At which strain along [0001] under uniaxial stress does the mean nearest-neighbour distance of GaCuO2 (R-3m) reach 1.921 Å, within 0.002 Å? Answered by PBEsol calculations in ABINIT 10.8.3. Choice of setting is restricted to 0, +1.2, +2.4 and +3.6 %.

Start at 0 %, giving 1.878 Å. Value too low. Because stretching a crystal usually moves its atoms apart, the search moves to +2.4 %. Result: 1.906 Å.

A straight line through the last two results points to about +3.7 %. +3.6 % is the nearest setting and gives 1.921 Å. That meets the target of 1.921 Å within tolerance after three runs. Search complete.